To find the number of layers at which SbBr3 (R-3) attains a band gap of 4.354 eV, within 0.020 eV, we performed a series of PBE0@PBE calculations with GPAW. All calculations were performed on structures that had previously been relaxed with r2SCAN+D3(BJ). Since runs are possible only at 1, 2, 3 and 4 layers, the answer is restricted to these values.

At 4 layers, the initial run gives 4.134 eV.

With the first run at the edge of the range giving too low a value, the search could continue in one direction only, and the run at 2 layers then gave 4.341 eV.

This value lies within the tolerance, so the search was complete after two runs.